## Searching crystals that contain magnesium for a target effective electron mass

We search 10 crystals that contain magnesium for an effective electron mass of 0.20 mₑ, allowing 0.01 mₑ. One candidate at a time is calculated with vdW-DF-C09 in SIESTA 5.4.2. Before these calculations, all structures were relaxed with a different method, r2SCAN. From earlier calculations, the candidates have the following band gaps:

| candidate | band gap (eV) |
|---|---|
| MgHg3S4 (Pm) | 0.4 |
| Mg3Hf2O7 (Cmc2_1) | 4.5 |
| MgZn3S4 (Pm) | 2.5 |
| MgZnSe2 (P3m1) | 1.8 |
| MgZn7O8 (Cm) | 1.2 |
| MgCd3S4 (Pm) | 1.6 |
| MgZnCdO3 (Cmc2_1) | 1.0 |
| Mg3ZnSi2Ge2O12 (P1) | 3.1 |
| MgZn3Si2Ge2O12 (P1) | 3.1 |
| MgZnSiGeO6 (Cc) | 3.3 |

Earlier results hold a useful trend for crystals that contain magnesium. Their effective electron masses mostly rise with their band gaps, so a larger band gap points to a larger effective electron mass, and this guides the choice. The calculation for MgZnSiGeO6, the first candidate, gives 0.38 mₑ. Above the target: the next choice is MgCd3S4, with a smaller band gap of 1.6 eV, giving 0.16 mₑ. A straight line through the last two points reaches the target at a band gap near 1.9 eV. Closest among the rest is MgZnSe2, with 1.8 eV, giving 0.14 mₑ. Against the rule of thumb, MgZnSe2 moved the value away from the target. The band gap alone does not decide the outcome. Since the result is below the target, the next candidate has a larger band gap. The choice is Mg3ZnSi2Ge2O12 (3.1 eV), which gives 0.39 mₑ. Linear estimate for the band gap: about 2.1 eV. The nearest remaining candidate, MgZn3S4 at 2.5 eV, gives 0.19 mₑ. This is the crystal sought. It was found after five runs.